The task is to find the pressure at which AlNi (CsCl type) has a lattice parameter a of 2.829 Å, allowing a deviation of 0.003 Å. To do so, we perform calculations with MACE-MPA-0 in MACE. The calculations can be carried out only at the following settings: 0, 4, 8 and 12 GPa.

At 0 GPa, the calculated value is 2.885 Å.

The value so far is too high. We know that pressure usually shortens the lattice parameters, so the next setting to try is 8 GPa. It gives 2.845 Å.

A linear estimate from the last two runs places the target near 11.2 GPa. The closest setting we can use is 12 GPa, and there the result is 2.827 Å.

The value of 2.827 Å at 12 GPa lies within the tolerance of the target, 2.829 Å, so no further runs are required. The search took three runs.